The question is which shear strain between [1-100] and [11-20] gives WSe2 (P6_3/mmc) a mean nearest-neighbour distance of 2.5299 Å, within 0.0006 Å. It was answered by calculations with SevenNet-l3i5+D3(BJ) in SevenNet 0.13.0. Bear in mind that we can only look at 0, +2.25, +4.5 and +6.75 %, since those are the settings for which runs can be done here.

At 0 %, the starting point, the result is 2.5382 Å. The first run sat at one end of the available settings and its value came out too high. That leaves only the settings on one side, so the next run uses +4.5 %, which gives 2.5301 Å. This is within the tolerance of the target, so the search stops here after two runs.